## Finding a target density in crystals that contain iron

Among 12 crystals that contain iron, we look for a density of 12.3 g/cm³ within 0.3 g/cm³. Candidates are run one after another, with PBE in VASP.

Each candidate's mean atomic mass is given here:

\begin{tabular}{lrr}
\hline
candidate & structure & mean atomic mass (u) \\
\hline
YFeCu & Imma & 69.43 \\
ZnFe3C & Pm-3m & 48.99 \\
MnAlFe2 & Heusler & 48.40 \\
FeWO4 & P2/c & 50.61 \\
FePd & R-3m & 81.13 \\
FeSe & rock salt & 67.41 \\
Fe3Pt2 & P4/mmm & 111.54 \\
Zn2Fe3RuGe2 & I4mm & 68.08 \\
Ca2TaFeO6 & P4/mmm & 41.29 \\
FeNiGe2O6 & R-3 & 35.58 \\
NaFe4BiO8 & R3m & 41.67 \\
FeNi2Pt & P-6m2 & 92.08 \\
\hline
\end{tabular}

Among crystals that contain iron, mean atomic mass and density mostly rise together: a higher mean atomic mass tends to mean a higher density. This guides our choice. We start with MnAlFe2, which gives 7.1 g/cm³. This is too low, so we pick a crystal with a higher mean atomic mass: FeNi2Pt, at 92.08 u. It gives 12.1 g/cm³. This crystal fits, and the search is done after two runs.